Search over biaxial strain in the (001) plane for In3Sb2As (Imm2), target volume per atom 32.909 Å³ within 0.030 Å³, using PET-OMAD-S in UPET. Only 0, +0.75, +1.5 and +2.25 % are available as settings.

The first setting, 0 %, gives 32.345 Å³. The value is too low. Since stretching a crystal usually gives it more volume, the next setting is +1.5 %, which gives 32.737 Å³. The last two points, joined by a straight line, give about +2.16 %. Closest available is +2.25 %, giving 32.912 Å³. That meets the target of 32.909 Å³ within tolerance after three runs. Search complete.